Maximum zone-centre phonon frequency without LO shift across crystals that contain calcium

I used PET-OMAD-S in UPET 0.3.1 to find which of 9 crystals that contain calcium reaches a maximum zone-centre phonon frequency without LO shift of 213 cm⁻¹. The tolerance was 10 cm⁻¹, and each run covered one candidate. The mean atomic mass is already known for each candidate. Here it is:

| candidate | mean atomic mass (u) |
|---|---|
| SrCaCd4As4 (C2/m) | 87.7 |
| Ca3CdO4 (Cmmm) | 37.1 |
| CaGe2Sn (P4/mmm) | 76.0 |
| K2Ca2SbAs (P4mm) | 59.2 |
| CaZn2N2 (P-3m1) | 39.8 |
| Ca3Zn2CdSe3S3 (P31m) | 58.0 |
| Ca2CdSnS4 (P4/mmm) | 54.9 |
| Ca2ZnN2 (I4/mmm) | 34.7 |
| CaSiAsP (I2_12_12_1) | 43.5 |

Among crystals that contain calcium, a higher mean atomic mass mostly goes with a lower maximum zone-centre phonon frequency without LO shift. That is what earlier results show. It guided my choice here.

1. I started with Ca3Zn2CdSe3S3, which gives 313 cm⁻¹.
2. That is too high. So the next candidate has a higher mean atomic mass: CaGe2Sn, at 76.0 u. It gives 215 cm⁻¹.

That settles it, after two runs in total.